# Reaching a set volume per atom in CuAu2Sn3 (Cm) by varying the biaxial strain in the (010) plane

Goal: find the biaxial strain in the (010) plane at which CuAu2Sn3 (Cm) has a volume per atom of 22.229 Å³ (±0.030 Å³). All runs used PET-OMat-S in UPET 0.3.1. Runs are only available at -3, -2, -1 and 0 %.

At -3 % the result is 21.858 Å³.

Since stretching a crystal usually gives it more volume and the value so far is too low, -1 % is the next setting to try. It gives 22.211 Å³. This is within the tolerance, and the search is done.